The biaxial strain in the (100) plane required for a prescribed volume per atom in WTeO6 (Cmmm)

Using GPAW at the PBEsol level, I search for the biaxial strain in the (100) plane that brings the volume per atom of WTeO6 (Cmmm) to 14.414 Å³, with a tolerance of 0.040 Å³. I could only run calculations at -1.6, -0.8, 0, +0.8 and +1.6 %, so the answer is restricted to these settings.

I begin at +0.8 %, where I find 14.812 Å³. At this point my result was too high. It is known that stretching a crystal usually gives it more volume, so the next setting I chose was 0 %, and it yielded 14.614 Å³.

A straight line through the last two runs reaches the target at about -0.81 %. The nearest available setting is -0.8 %, which gives 14.417 Å³. This is close enough to 14.414 Å³ to meet the tolerance, and I stopped there.